To find the biaxial strain in the (111) plane that brings the minimum optical phonon frequency of AlN (rock salt) to 492.5 cm⁻¹ within 4.0 cm⁻¹, a series of r2SCAN calculations was run in VASP. Calculations are, however, available only at -1.6, -0.8, +0.8 and +1.6 %, so the answer must be drawn from these settings alone.

The first run, at +0.8 %, gives 454.6 cm⁻¹. To learn how the value responds, a second calculation is carried out at +1.6 %, the first having come out too low. It yields 434.0 cm⁻¹.

On a linear estimate, the target should be met at approximately -0.67 %. The closest setting on offer is -0.8 %, and there the result is 492.1 cm⁻¹. The result lies within the tolerance, so no further runs are needed.